Among 10 crystals of four elements, we seek one whose effective electron mass is 0.78 mₑ, to within 0.03 mₑ. Each candidate is calculated in turn with r2SCAN, using the unnamed plane-wave code.

Earlier work has established the minimum direct gap of all candidates. The values are as follows.

| candidate | structure | minimum direct gap (eV) |
|---|---|---|
| LaHfNO2 | Pmma | 1.7 |
| ScGa2InS6 | P-3m1 | 0.4 |
| Y2ScGaN4 | Cm | 1.7 |
| RbKSn2O3 | R-3m | 1.4 |
| AlGaIn2O6 | P-6m2 | 2.8 |
| CaAlNO | Pmc2_1 | 2.8 |
| ScGaSi2O7 | C2 | 4.9 |
| Al3Ga2InSb6 | P3m1 | 0.3 |
| Ba4Zr5PbO15 | Cmmm | 3.9 |
| BaCaTi2O6 | R3m | 2.8 |

Among crystals of four elements, a larger minimum direct gap has mostly gone together with a larger effective electron mass in earlier results. We use this tendency to choose among the candidates. The first candidate is ScGa2InS6. Its effective electron mass comes out as 0.13 mₑ. As the result is too low, we proceed to Ba4Zr5PbO15, whose minimum direct gap of 3.9 eV is larger. The calculation gives 0.56 mₑ. The value lies below the target, which points to a crystal with a larger minimum direct gap. For ScGaSi2O7, with 4.9 eV, the result is 0.78 mₑ. This crystal is therefore the one sought, and the search ends here.